## Search over share of S replaced by Te for the target lattice parameter c of WS2 (P6_3/mmc)

For WS2 (P6_3/mmc), we vary the share of S replaced by Te and calculate the lattice parameter c with rVV10 in the unnamed code until it meets 12.528 Å, within 0.090 Å. For this question, the workflow performs runs at 0, 37.5, 62.5, 75 and 100 % and at no intermediate setting.

A first run at 62.5 % returns 13.976 Å. To find the direction after a result above the target, we run at 37.5 % and obtain 13.526 Å.

We keep the direction and extend the step to 0 %. The result is 12.479 Å. With the result inside the tolerance around the target of 12.528 Å, the search finishes after three runs. Interpolated between the runs, exactly 12.528 Å lies at roughly 1.8 %.